For In2AsP (P-4m2), the density should reach 5.13 g/cm³, within 0.01 g/cm³. The biaxial strain in the (001) plane needed is found with PBE in Quantum ESPRESSO 7.5. The choice is limited to -3, -1.5, 0, +1.5 and +3 %, since runs are possible only there.

Starting at 0 %, the value is 4.98 g/cm³.

-1.5 % comes next and gives 5.06 g/cm³. It was chosen because the value so far is too low and stretching a crystal usually lowers its density.

A straight line through the last two runs reaches the target at about -2.8 %. The nearest available setting, -3 %, gives 5.13 g/cm³.

The search therefore ends, since the result is within the tolerance.